## Locating the biaxial strain in the (001) plane at which GeO2 (rutile) attains a prescribed band gap

Calculations with PBE in FLEUR are used to determine the biaxial strain in the (001) plane at which GeO2 (rutile) attains a band gap of 1.68 eV, to within 0.01 eV. The crystal structures used here had been relaxed beforehand with PBEsol. Runs are possible at no settings other than -1, -0.5, 0, +0.5 and +1 %, so the question can be answered only to within the spacing of this set.

We begin at 0 %, where the calculation gives 1.63 eV. The value is below the target, and a single run leaves open which way to go. A further run is therefore made at -0.5 %, with the result 1.67 eV. The result falls within the tolerance of the target, and the search is complete after two runs.